This page tracks a search for the share of Sc replaced by Al that brings the transverse speed of sound of Sc5GaN6 (C2/m) to 6.49 km/s within 0.06 km/s, with each run done in UPET 0.3.1 at the PET-OMAD-S level. Because runs can only be done at 20, 60, 80 and 100 %, the question has to be settled at one of these settings.

At 20 %, the first calculation yields 5.28 km/s. The first run used the setting at the very end of the range, and its result came out too low. That leaves only the settings on one side of it, so the next run used 60 %, which gave 5.66 km/s.

The last step went the right way but not far enough, so the next run goes further, to 80 %. It gives 6.01 km/s. The change was in the right direction but not large enough, so the next run at 100 % goes further and gives 6.47 km/s. That is close enough to the target of 6.49 km/s, and no further runs are needed.